### Setting the transverse strain of InSb (wurtzite) by varying the strain along [1-100] under uniaxial stress

The transverse strain of InSb (wurtzite) depends on the strain along [1-100] under uniaxial stress. Runs with PET-OMAD-S in UPET 0.3.1 are used to find where it comes to -0.317 %, within 0.050 %. Runs can only be done at -1.5, -0.75, +0.75 and +1.5 %. Nothing in between is available.

We start at -0.75 % and obtain 0.223 %.

We know that a crystal that is stretched in one direction usually shrinks across it. With the value so far too high, the next setting to try is +1.5 %. It gives -0.467 %.

The linear estimate from the last two runs puts the target near +1.01 %. We run at +0.75 %, the closest setting, and obtain -0.232 %.

Settings +0.75 % and +1.5 % are neighbours, and their results enclose -0.317 %. Both miss the tolerance. The best available choice is +0.75 %, giving -0.232 %, while a straight line between the two results crosses the target at about +1.02 %.